Here we search among crystals. There are 10 crystals that contain chlorine to choose from. We want a density of 3.2 g/cm³ (within 0.2 g/cm³). Each calculation uses GPAW with PBEsol+D3(BJ) and covers one candidate. To guide the choice, we use the mean atomic mass. It is known for all candidates, as listed below.

| candidate | structure | mean atomic mass (u) |
|---|---|---|
| CuCl2 | P4/mmm | 45 |
| KCl | rock salt | 37 |
| CsPbCl3 | cubic perovskite | 89 |
| LiCl | rock salt | 21 |
| TlCl | CsCl type | 120 |
| CaCl2 | rutile | 37 |
| Cs2InAgCl6 | Fm-3m | 70 |
| NaCl | rock salt | 29 |
| NaCl | CsCl type | 29 |
| AgCl | rock salt | 72 |

In earlier results for crystals that contain chlorine, mean atomic mass and density mostly rise together. So we pick candidates by their mean atomic mass. We start with LiCl. The result is 2.3 g/cm³. Since the value is too low, a crystal with a higher mean atomic mass is chosen next. This is KCl, with 37 u, and it gives 2.2 g/cm³. This is a setback. KCl took us away from the target, against the rule of thumb. The mean atomic mass alone does not decide the result. We go on. With the result below the target, the search moved to CuCl2, whose mean atomic mass is higher at 45 u, and obtained 3.1 g/cm³. This crystal is the one we were looking for.